This search varies the biaxial strain in the (0001) plane for SiC3 (R3m). The target band gap is 2.54 eV, within 0.02 eV. Each run is a calculation with mBJ in VASP. Before these calculations, the structures had been relaxed with PBEsol. Only the settings -0.75, 0, +0.75 and +1.5 % can be computed.

Run 1 is at 0 %. It gives 2.34 eV. This is too low. The direction is not yet known, so a second run is made at +0.75 %. It gives 2.44 eV. A linear estimate from the last two runs gives about +1.50 %. The run is made at +1.5 %, the nearest setting. Result: 2.53 eV. This is close enough. The search stops.